### Finding the share of Ga replaced by Al that gives Ga3InSb2AsP (Cm) the wanted formation energy

I looked for the share of Ga replaced by Al that brings the formation energy of Ga3InSb2AsP (Cm) to -0.2853 eV/atom, within 0.0030 eV/atom, using SevenNet-l3i5 in SevenNet 0.13.0. The calculations can only be done at 0, 33.3, 66.7 and 100 %. Any answer has to come from that set.

Starting at 66.7 %, the result is -0.2588 eV/atom.

The value is above the target, but a single run doesn't show the direction. A second run at 100 % gives -0.2836 eV/atom.

This one is inside the tolerance, which ends the search.